### A target surface energy among films with (11-20) faces

Using UPET with PET-MAD-S 1.6, we calculate the surface energy of 8 films with (11-20) faces one at a time until one comes within 0.100 J/m² of 1.499 J/m².

For reference, the following table lists the mean nearest-neighbour distance of each candidate, taken from earlier calculations.

```
candidate          crystal structure   film  mean nearest-neighbour distance (Å)
GaIn4Sb2P3(11-20)                R3m  6.4 Å                                 2.55
Al2BiAs(11-20)                   R3m  6.4 Å                                 2.52
TiTaAlC(11-20)                   R3m  6.1 Å                                 2.23
GaAlP2(11-20)                    R3m  5.8 Å                                 2.33
ZnAl4Pd(11-20)                  R-3m  4.2 Å                                 2.49
InPb(11-20)                     R-3m  7.0 Å                                 3.21
TaWC(11-20)                     P3m1  7.7 Å                                 2.10
HgZnTe2(11-20)                   R3m  4.5 Å                                 2.63
```

Earlier work on films with (11-20) faces suggests a helpful rule for them: where the mean nearest-neighbour distance is larger, the surface energy is mostly lower. This guides the choice.

First up is HgZnTe2(11-20), which gives 0.202 J/m².

With the result below the target, we try GaAlP2(11-20), whose mean nearest-neighbour distance of 2.33 Å is smaller. Its result is 0.999 J/m².

A linear estimate from the last two results points to a mean nearest-neighbour distance near 2.14 Å. The nearest remaining candidate is TaWC(11-20), at 2.10 Å, which yields 3.811 J/m².

From a linear estimate based on the last two results, the target lies at a mean nearest-neighbour distance of about 2.29 Å. Among those left, TiTaAlC(11-20) is nearest (2.23 Å) and gives 2.810 J/m².

No untried candidate has a mean nearest-neighbour distance between 2.23 Å and 2.33 Å, which is where the results so far and the search rule place the wanted crystal. The search therefore ends here without a hit, with GaAlP2(11-20) closest at 0.999 J/m².